Which of 10 crystals of space group I-4m2 has an elastic constant C13 of 52 GPa, within 4 GPa? The elastic constant C13 is calculated with MACE-MPA-0 in MACE, one candidate at a time. For each candidate the mean nearest-neighbour distance is already known from earlier calculations:

```
candidate    mean nearest-neighbour distance (Å)
Ge3SnPb2                                   2.710
Al4GaSb2As3                                2.538
LaNbSi2O8                                  1.761
TaSi2BiO8                                  1.754
Hf2Ti2CN                                   2.145
Sr2CrMoO8                                  1.877
Mg2Cu3O5                                   1.975
ScNbSi2O8                                  1.720
CrMoPb2O8                                  1.888
YNbSi2O8                                   1.740
```

Among crystals of space group I-4m2, a larger mean nearest-neighbour distance mostly goes with a lower elastic constant C13, according to earlier results. We use this to choose the next candidate.

1. The first candidate is Hf2Ti2CN, with an elastic constant C13 of 107 GPa.
2. To bring the value down, we pick a crystal whose mean nearest-neighbour distance is larger: Al4GaSb2As3, at 2.538 Å. The result is 54 GPa.

Since this result lies within the tolerance, this crystal is the one sought.